For TiPt3Si4 (Pm), we search for the pressure that gives a mean nearest-neighbour distance of 2.4465 Å, with a tolerance of 0.0009 Å. The calculations use PBE in VASP 6.6.1. Runs can only be done at the following settings: 0, 1.5, 3, 4.5 and 6 GPa.

Our starting point is 3 GPa, with a result of 2.4546 Å. We know that pressure usually brings the atoms closer together. With the current value too high, that points towards 4.5 GPa, and the run there gives 2.4503 Å. Drawing a straight line through the last two results, the target lies near 5.8 GPa. The nearest available setting, 6 GPa, gives 2.4461 Å. That falls within the tolerance, so the search is finished.

The following table gives each run mentioned so far, in the order in which it was made.

| pressure (GPa) | mean nearest-neighbour distance (Å) |
|---|---|
| 3 | 2.4546 |
| 4.5 | 2.4503 |
| 6 | 2.4461 |